## Screening crystals that contain germanium for a target minimum direct gap

We search 12 crystals that contain germanium for one with a minimum direct gap of 2.54 eV to within 0.06 eV, computing each candidate in turn with rVV10 in VASP 6.6.1.

The table lists the mean nearest-neighbour distance for every candidate, taken from previous calculations.

```
candidate    structure  mean nearest-neighbour distance (Å)
Y2Ge2Te5         P-3m1                               3.0361
GeSiC2           P-6m2                               1.8372
GeSnO4           P-3m1                               2.0596
In2Ge2O5         P-3m1                               2.2758
MgGe2SnO4         P4mm                               2.0913
Sc2Ge2Se2S3       P3m1                               2.6782
Ti2SiGeO8        I-4m2                               1.7514
Ge2BiSbTe5        P3m1                               3.0671
ScGe2SbS5         P3m1                               2.6586
SiGe2            I-4m2                               2.4647
Ge4Te2SeS           Pm                               2.6136
ScGe2SbSe5        P3m1                               2.7801
```

Prior data on crystals that contain germanium link a larger mean nearest-neighbour distance with a smaller minimum direct gap in most cases. This relation directs the search. The first candidate is ScGe2SbS5, with a minimum direct gap of 0.89 eV. To raise the result, the search moves to a smaller mean nearest-neighbour distance with Ti2SiGeO8 (1.7514 Å), which gives 2.58 eV. After two runs, this crystal is identified as the one sought.